Determination of the biaxial strain in the (001) plane that yields a prescribed mean nearest-neighbour distance in Si2GeN4 (Cc)

A sequence of runs with PBEsol in VASP is carried out to identify the biaxial strain in the (001) plane at which the mean nearest-neighbour distance of Si2GeN4 (Cc) equals 1.737 Å within 0.001 Å. The settings considered here are restricted to -2.25, -1.5, -0.75 and 0 %.

At 0 %, a value of 1.754 Å is obtained. It is known that stretching a crystal usually moves its atoms apart. With the current value too high, the calculation was therefore repeated at -0.75 %, which yielded 1.748 Å. From a straight line through the two most recent results, the target is expected at about -2.12 %. The run is made at -2.25 %, the nearest available setting, and gives 1.737 Å. This lies within the tolerance, and the search was concluded after three runs.